### On locating a prescribed minimum optical phonon frequency among crystals of space group R-3

One of 14 crystals of space group R-3 with a minimum optical phonon frequency of 78.64 cm⁻¹, within a tolerance of 5.00 cm⁻¹, is sought. The candidates are calculated in turn with PBEsol, using VASP.

The candidates are listed below together with their mean atomic mass, which is already known.

```
candidate  mean atomic mass (u)
ScAl3O6                   22.19
TeSeO6                    37.82
Li2NbBiO6                 41.18
AlGaSe3                   66.72
NaY2FeO6                  35.26
SrTiO3                    36.70
Mg6WSO12                  27.69
Lu2CdSiO6                 58.64
AlGaS3                    38.58
Li2NbSbO6                 32.45
Li2TaAsO6                 36.57
AlGaO3                    28.94
Li2MoGeO6                 27.85
Li8ZrO6                   16.18
```

For crystals of space group R-3, a higher mean atomic mass has mostly been found to go with a lower minimum optical phonon frequency in earlier results, and the choice of the next candidate is guided accordingly. A value of 149.08 cm⁻¹ results for Mg6WSO12, the first candidate. Since the value exceeds the target, a candidate with a higher mean atomic mass is chosen, namely Li2NbBiO6 (41.18 u). The calculation yields 127.27 cm⁻¹. A crystal with a higher mean atomic mass is needed because the last value is too high. The choice falls on Lu2CdSiO6 (mean atomic mass 58.64 u), which gives 105.29 cm⁻¹. To lower the result, a crystal with a higher mean atomic mass is required, and AlGaSe3, with 66.72 u, is selected. It gives 63.78 cm⁻¹. For a target of 78.64 cm⁻¹, the results and the rule of the search point to a mean atomic mass between 58.64 u and 66.72 u. None of the candidates not yet computed has a mean atomic mass in this range, and the search was therefore concluded after four runs. The closest result was that of AlGaSe3, at 63.78 cm⁻¹.